## ZnSiN2 (R3m): solving for the biaxial strain in the (0001) plane at a given minimum direct gap

Find the biaxial strain in the (0001) plane for which the minimum direct gap of ZnSiN2 (R3m) is 1.784 eV, to within 0.006 eV. The minimum direct gap comes from GLLB-SC calculations in GPAW 26.7.0. The crystal structures were relaxed beforehand with PBE, a different method from the one used here. The available settings are -3, -2, -1 and 0 %. There are no runs at any other setting.

At 0 %, the result is 1.730 eV. Too low at an extreme setting means the search can only move one way. The next run uses -1 % and returns 1.788 eV. That is close enough to 1.784 eV, within the tolerance, so the search ends after two runs.